### Dependence of the transverse strain of NbP (I4_1md) on strain along [001] under uniaxial stress

At what strain along [001] under uniaxial stress does the transverse strain of NbP (I4_1md) reach 0.258 % within 0.050 %? Runs with PET-OMat-S+D3(BJ) in UPET settle this. Calculations are available only at -2, -1, +1 and +2 %, so the answer must be chosen from these settings.

Starting at +1 % gives −0.213 %.

It is known that a crystal that is stretched in one direction usually shrinks across it. The present value is too low, so the search moves to −1 % and obtains 0.288 %.

This agrees with the target of 0.258 % within the tolerance, so the search ends after two runs.

By interpolation, a value of precisely 0.258 % is expected near −0.88 %.